Using r2SCAN+rVV10 in the unnamed code, we searched for the share of Al replaced by In giving a density of 8.0 g/cm³ for AlFeCo2 (Heusler), to within 0.1 g/cm³. The available runs covered 0, 33.3, 66.7 and 100 % and no other settings.

The first run, at 66.7 %, gave 8.7 g/cm³. Too high, with no direction known from one run: the next run was at 100 % and gave 9.2 g/cm³. Following a straight line through the previous two runs to about 20 %, we ran at the nearest setting, 33.3 %, and obtained 8.1 g/cm³. That result lay close enough to the target of 8.0 g/cm³, so no further runs were made.